We search 10 crystals of three elements for a band gap of 1.82 eV within 0.20 eV, running HSE12s in the unnamed code on one candidate after another. The structures are relaxed with HSE06 first and then used as they are. Each candidate's mean atomic mass is already known and appears below.

```
candidate,structure,mean atomic mass (u)
Ca2SnO4,Pbam,37.55
ZrCoO3,R-3,39.63
CaCu2Se2,P-3m1,65.02
HgZnTe2,I-42d,130.29
ScInN2,P3m1,46.95
CaCu2Te2,P-3m1,84.47
HC2N3,Cmc2_1,11.18
MgVO3,Cmcm,24.65
LaNbO4,I4_1/a,49.30
ZrCdO3,R-3,50.33
```

The choice draws on earlier results for crystals of three elements: where the mean atomic mass is higher, the band gap is mostly smaller.

First, ZrCoO3 yields 5.31 eV. Above target. Next comes CaCu2Te2, with a higher mean atomic mass (84.47 u), and the result is 2.02 eV. The result lies within the tolerance, so this is the crystal we look for, found after two runs.